### Finding the pressure at which W3MoS8 (P-6m2) reaches a target mean nearest-neighbour distance

This section seeks the pressure that brings the mean nearest-neighbour distance of W3MoS8 (P-6m2) to 2.397 Å, within 0.001 Å. The calculations are done with SevenNet-0+D3(BJ) in SevenNet. Only the settings 0, 1.5, 3 and 6 GPa were available for the runs.

A first run is made at 0 GPa and gives 2.407 Å. It is known that pressure usually brings the atoms closer together. With the present value too high, the next run therefore uses 1.5 GPa, which yields 2.402 Å. The last two runs, joined by a straight line, place the target at about 3.0 GPa. At 3 GPa, the nearest setting to that, the result is 2.397 Å. Here the tolerance is met, and the search stops after three runs in total.

Gathered here, in order of execution, are all the runs discussed in the preceding paragraphs.

\begin{tabular}{lr}
\hline
pressure (GPa) & mean nearest-neighbour distance (Å) \\
\hline
0 & 2.407 \\
1.5 & 2.402 \\
3 & 2.397 \\
\hline
\end{tabular}